### Locating a target uniaxial stress for Ni3PdSi4 (Pm) by scanning the strain along [001] under uniaxial stress

The target is a uniaxial stress of 1.215 GPa (within 0.200 GPa) for Ni3PdSi4 (Pm). Calculations with PET-OMat-S in UPET locate the required strain along [001] under uniaxial stress. The accessible settings are limited to -2, -1, +1 and +2 %.

We start at −2 % and obtain −2.058 GPa.

Physical reasoning sets the next step: more stretching needs more tensile stress. As the value is too low, the search continues at −1 % and obtains −0.974 GPa.

Following a straight line through the latest pair of runs points to roughly +1.0 %. The calculation at +1 % returns 1.132 GPa.

Agreement with the target of 1.215 GPa is within the tolerance, which concludes the search after three runs.